## A target Young's modulus among crystals of space group Pmm2

There are 16 candidates, all crystals of space group Pmm2. The goal is a Young's modulus of 270 GPa, with a tolerance of 10 GPa. Calculations use MACE-MPA-0 in MACE, one crystal at a time.

Earlier calculations give the volume per atom of each candidate:

| candidate | volume per atom (Å³) |
|---|---|
| ZrTaAl12WMo | 15.4 |
| Ti4TeO7 | 14.1 |
| GaInSbP | 28.0 |
| Co5Re3 | 12.5 |
| ZrHfNb2N4 | 11.3 |
| GaInSbAs | 29.8 |
| Zr3Hf4Sn | 22.6 |
| AlGaSbP | 24.8 |
| Rh5Re3 | 14.3 |
| Si11Ge | 20.7 |
| Ca2ScNbO6 | 13.9 |
| MnFe2Ni6Pt3 | 12.6 |
| Cu12Sn3Sb | 14.5 |
| Co6NiPt | 11.6 |
| TiTaGe2 | 16.4 |
| Sr2ZrHfO6 | 14.6 |

Among crystals of space group Pmm2, a larger volume per atom mostly goes with a lower Young's modulus. Earlier results show this. The choice of candidate follows it. The first candidate is Ca2ScNbO6. Its Young's modulus comes out at 93 GPa. The value lies below the target. A candidate with a smaller volume per atom is needed. ZrHfNb2N4, at 11.3 Å³, gives 413 GPa. The linear estimate calls for a volume per atom near 12.5 Å³. The closest remaining candidate is Co5Re3, with 12.5 Å³. The result is 267 GPa. This crystal fits the requirement. No further candidates are needed.